## A search for a set shear modulus across crystals that contain gallium

We search 12 crystals that contain gallium for a shear modulus of 87.3 GPa within 3.0 GPa, running PBE in VASP on one candidate after another. The table below lists the mean nearest-neighbour distance of each candidate from earlier calculations.

| candidate | mean nearest-neighbour distance (Å) |
|---|---|
| NaGa2Cd (Heusler) | 3.0274 |
| YGaN2 (P4/mmm) | 2.3307 |
| Ga2AsN (P-4m2) | 2.1664 |
| AlGa2SbAs2 (I-4m2) | 2.5334 |
| ScAl2GaN4 (P4mm) | 2.0217 |
| ScGa3 (Cu3Au type) | 2.9158 |
| Ga2InP3 (P6_3mc) | 2.4161 |
| Ga2SbP (P3m1) | 2.4704 |
| Al2Ga2Sb2AsP (Pm) | 2.4950 |
| LaLuGa2O6 (P4/mmm) | 2.0858 |
| Al2Ga2SiO8 (C2/m) | 1.8316 |
| Sc2GaInO6 (P-3m1) | 2.0863 |

Earlier results show a trend within crystals that contain gallium. A larger mean nearest-neighbour distance mostly comes with a lower shear modulus, which points to the next candidate. The first candidate is AlGa2SbAs2, with a shear modulus of 35.3 GPa. The value undershoots, so we select Sc2GaInO6, whose mean nearest-neighbour distance of 2.0863 Å is smaller. This gives 41.0 GPa. Below target. Next comes Al2Ga2SiO8, with a smaller mean nearest-neighbour distance (1.8316 Å), and the result is 97.2 GPa. To bring the value down, we pick a crystal with a larger mean nearest-neighbour distance, ScAl2GaN4 at 2.0217 Å. It gives 157.8 GPa. Contrary to the guiding rule, ScAl2GaN4 lands further from the target. The mean nearest-neighbour distance does not decide the outcome alone, and we go on. To bring the value down, we pick a crystal with a larger mean nearest-neighbour distance, LaLuGa2O6 at 2.0858 Å. It gives 89.1 GPa. This crystal satisfies the target of 87.3 GPa within the tolerance, and the search closes after five runs.